The question was which of 12 crystals that contain hafnium had a formation energy of -2.66 eV/atom, within 0.10 eV/atom. It was answered by PBEsol calculations in GPAW, one candidate after another.

The mean atomic mass was available for all candidates before the search and is shown in the following table.

```
candidate,structure,mean atomic mass (u)
HfTi2Pb3O9,P4/mmm,69
Sr3HfTi2O9,Cmmm,45
BaHfAl2O6,P2_1/m,47
SrZrHfPbO6,F-43m,66
ZrHfAl6,I4mm,54
HfTiGa2As2,C2,86
HfNb3O8,I-42m,49
HfNiSiGe,Pmn2_1,84
HfCo5NiGe6,Cmm2,74
Sr3HfSn2O9,P4/mmm,55
Hf8C5,R-3m,114
HfSn2Pb3O9,P4/mmm,79
```

Among crystals that contain hafnium, a higher mean atomic mass mostly went with a higher formation energy in earlier results, and the search made use of this.

The search began with ZrHfAl6, whose formation energy came out as -0.46 eV/atom.

The result was above the target, and the next candidate was chosen with a lower mean atomic mass. This was Sr3HfTi2O9 (45 u), which gave -3.27 eV/atom.

From the last two results, a straight line pointed to a mean atomic mass of about 47 u. The remaining crystal closest to this was BaHfAl2O6, with 47 u. Its result was -2.86 eV/atom.

Being too low, this pointed to a crystal with a higher mean atomic mass. The choice was HfNb3O8, with 49 u, and it gave -2.70 eV/atom.

The search ended here, since this crystal was the one being looked for.